The target is a mean nearest-neighbour distance of 2.4270 Å for Al3As2P (P3m1), within 0.0007 Å, and the variable to adjust is the biaxial strain in the (0001) plane. Each run was a calculation with WC in GPAW. The calculations were limited to the settings 0, +0.5, +1 and +1.5 %. Any answer therefore refers to one of these values rather than to a point in between.

Starting at +0.5 % gives a value of 2.4184 Å. It is known that stretching a crystal usually moves its atoms apart. As the result up to this point was too low, this pointed towards +1 %, which gave 2.4237 Å. A linear estimate based on the last two runs gives about +1.31 %. The nearest available setting is +1.5 %, and there the result is 2.4269 Å. The result is within the tolerance of the target, so the search finished after three runs.